### Tuning the transverse speed of sound of Ge (diamond) through the share of Ge replaced by Sn

Using PBEsol in VASP 6.6.1, we seek the share of Ge replaced by Sn for which the transverse speed of sound of Ge (diamond) comes to 1.98 km/s, allowing a tolerance of 0.02 km/s. Because the runs could be performed only at 0, 37.5, 50, 87.5 and 100 %, the search for the wanted value is restricted to these settings.

The search opens with a run at 37.5 %, which gives 2.47 km/s. Since the value is too high and one point gives no direction, we try 0 % next, which yields 3.03 km/s. The straight line through the two latest points crosses the target at about 70 %, and the nearest available setting, 87.5 %, yields 2.03 km/s. The previous step moved toward the target without reaching it, so we continue to 100 %, which yields 1.97 km/s. This lies within the tolerance, so the search ends here. Interpolated between the calculated settings, the point giving exactly 1.98 km/s lies at about 97.9 %.